I looked for the biaxial strain in the (001) plane that gives Sr2MgIrO6 (Fm-3m) a maximum atomic spin moment of 0.833 μB, allowing 0.006 μB either way. The calculations use PBE in VASP. The available runs cover -3.6, -2.4, -1.2 and 0 % and nothing in between.

The first run, at 0 %, gives 0.903 μB. My first run used a setting at one end of the available range, and the value came out too high. That left only the settings on one side. I ran −1.2 % next, and it gave 0.861 μB. From a straight line through the last two runs I expect the target near −2.0 %, so I go to −2.4 %, the closest available. The result is 0.837 μB. With 0.837 μB at −2.4 %, the target is met after three runs.